Question: at which strain along [0001] under uniaxial stress does the density of TiTaCo9W (P3m1) reach 11.09 g/cm³, within 0.02 g/cm³? The answer is obtained from PET-OMat-S calculations in UPET 0.3.1. Calculations are available only at -2.4, -1.2, 0, +1.2 and +2.4 %.

The search begins at 0 % with a result of 11.18 g/cm³. The result is too high. The next setting, +2.4 %, was taken on the side indicated by the fact that stretching a crystal usually lowers its density. It gave 11.01 g/cm³. By a linear estimate from the two latest runs, the target lies at about +1.3 %. The run is made at +1.2 %, the nearest possible setting, and gives 11.09 g/cm³. This meets the target within the tolerance. No further runs were made.